# Matching a given density of states near the Fermi level among crystals that contain iron

Calculations with PBEsol in CP2K 2026.2 are used to identify, among 14 crystals that contain iron, a crystal with a density of states near the Fermi level of 0.620 states/eV per atom, within 0.020 states/eV per atom. Candidates are taken one at a time. These calculations used structures relaxed in advance with r2SCAN.

The mean atomic mass of each candidate is already known and is listed below.

```
candidate    structure  mean atomic mass (u)
BaYFe2O5        P4/mmm                    46
LiFeP           P4/nmm                    31
Fe3As            Pm-3n                    61
La2AlFeO6       P4/mmm                    46
TiFeO3             R-3                    30
MnFeNi3Pd3        Pmmm                    76
NaFeO2            R-3m                    28
Fe3As       Cu3Au type                    61
Fe3As         P6_3/mmc                    61
MnFe3Co2         P-3m1                    57
Zr6FeTeS           P-6                    85
FeNi         CsCl type                    57
FeCo         CsCl type                    57
Hf6FeTeS           P-6                   143
```

Earlier results for crystals that contain iron show that a higher mean atomic mass mostly goes with a higher density of states near the Fermi level. This tendency guided the choice of candidates.

1. LiFeP is calculated first and gives 0.509 states/eV per atom.
2. This result is too low, so a crystal with a higher mean atomic mass is taken next: BaYFe2O5, with 46 u. It gives 0.430 states/eV per atom.
3. The calculation for BaYFe2O5 moved the result away from the target, in contradiction to the rule of thumb. The mean atomic mass alone does not decide the outcome, and further candidates are calculated. To raise the result, a candidate with a higher mean atomic mass is selected: Fe3As (Pm-3n) (61 u), giving 0.607 states/eV per atom.

Fe3As (Pm-3n) meets the target with 0.607 states/eV per atom, after three runs.